The aim is a volume per atom of 24.40 Å³ for GeS2 (I-42d), within 0.07 Å³, and the setting to vary is the biaxial strain in the (100) plane. Each run is an r2SCAN calculation in the unnamed plane-wave code. My calculations are limited to the following settings: -1, 0, +1 and +2 %.

To start, I take 0 % and get 24.23 Å³.

I have a value that is too low. Because stretching a crystal usually gives it more volume, the next setting to try is +1 %, and it yields 24.58 Å³. I cannot reach 24.40 Å³ with the settings available. The neighbours 0 % and +1 % bracket it without either being within the tolerance. My best choice is 0 %, with 24.23 Å³, and a straight line between the two results suggests about +0.5 %.